We want a crystal with a minimum direct gap of 2.300 eV, give or take 0.070 eV, from a set of 10 crystals that contain phosphorus. Each candidate gets its own PBEsol calculation in FLEUR. The geometries used here had been relaxed with PBE first. The candidates and their known mean atomic mass are as follows.

| candidate | structure | mean atomic mass (u) |
|---|---|---|
| AlInP2 | P3m1 | 50.94 |
| Mg2CdAsP | P3m1 | 53.38 |
| RbScPBr | R3m | 60.33 |
| Al4SbAsP2 | Pmm2 | 45.82 |
| AlP | wurtzite | 28.98 |
| Al3InAsP3 | Pmm2 | 45.45 |
| InP | R-3m | 72.90 |
| Na3PSe4 | I-43m | 51.98 |
| Ca2SbPO6 | Fm-3m | 32.89 |
| Al3AsP2 | P3m1 | 36.30 |

The choice is guided by earlier results for crystals that contain phosphorus. There, crystals with a higher mean atomic mass mostly had a smaller minimum direct gap.

The search opens with AlInP2, whose minimum direct gap is 1.215 eV.

The last result sits below the target. Next comes Al3AsP2, with its lower mean atomic mass of 36.30 u, and it gives 2.260 eV.

That fits the target of 2.300 eV. The crystal is found after two runs.